The question here is at which pressure the lattice parameter c of CdZnS2 (P-4m2) reaches 5.5382 Å, within 0.0050 Å. We answer it with Stillinger-Weber calculations in LAMMPS 22 Jul 2025. The list of possible settings is short: 0, 1.5, 3 and 4.5 GPa. Nothing outside that list can be run.

A first run at 4.5 GPa gives 5.4436 Å. Here the physics tells us where to go: pressure usually shortens the lattice parameters. Our value is too low, so we step to 1.5 GPa and get 5.4979 Å.

From the last two runs, a linear estimate says about −0.7 GPa. We go to 0 GPa, as close as we can get, and the result is 5.5378 Å. This result is close enough to the target of 5.5382 Å, which ends the search.